## Tuning the electron affinity of MgF2 (rutile) by thickness of a film with (100) faces

Target: an electron affinity of 2.85 eV ± 0.01 eV for MgF2 (rutile). Parameter varied: thickness of a film with (100) faces. Method: PBEsol, SIESTA. The available settings are limited to 4.6, 6.9, 9.3 and 11.6 Å, and each run uses one of these.

The first run is made at 6.9 Å and gives 2.79 eV. Below target, direction unknown. Second run at 4.6 Å: 2.63 eV. The step went the wrong way, so the next run is at 9.3 Å, on the other side. It gives 2.85 eV. The result agrees with the target of 2.85 eV to within the tolerance, so the search is complete after three runs.